Band gap of crystals that contain gallium: search for a set value

Of 13 crystals that contain gallium, one with a band gap of 1.07 eV, within 0.04 eV, is sought. Each candidate is calculated in turn with rSCAN in VASP 6.6.1. Structural relaxation was done separately, with r2SCAN. Candidates and their known mean atomic mass:

| candidate | mean atomic mass (u) |
|---|---|
| AlGaIn6Se8 (Amm2) | 88.6 |
| Ga2TeS (P4/mmm) | 74.8 |
| AlGaIn6Te8 (Amm2) | 112.9 |
| Ga2In2Sb3As (Pm) | 101.2 |
| GaIn4Sb4As (Cm) | 109.1 |
| Ga2SiGeO7 (Cm) | 32.0 |
| YSc4GaN6 (Cm) | 35.2 |
| GaInTeSe (Ima2) | 97.8 |
| GaAg6Sb (Pmm2) | 104.8 |
| Ga2InAs2P (Imm2) | 72.5 |
| Al3Ga3AsN5 (P3m1) | 36.3 |
| Ga3As2N (Cmc2_1) | 62.2 |
| Al2Ga2SbP3 (Pm) | 51.0 |

Trend for crystals that contain gallium from earlier results: higher mean atomic mass, mostly smaller band gap. The candidates are chosen accordingly.

1. Starting with AlGaIn6Se8, the band gap comes out as 0.62 eV.
2. Too low. Next candidate, lower in mean atomic mass: Ga2InAs2P (72.5 u), with 0.90 eV.
3. Estimate (straight line, last two results): mean atomic mass of 62.7 u. Remaining candidate closest to it: Ga3As2N, 62.2 u. Result: 1.10 eV.

This meets the target of 1.07 eV, so the search ends with this crystal.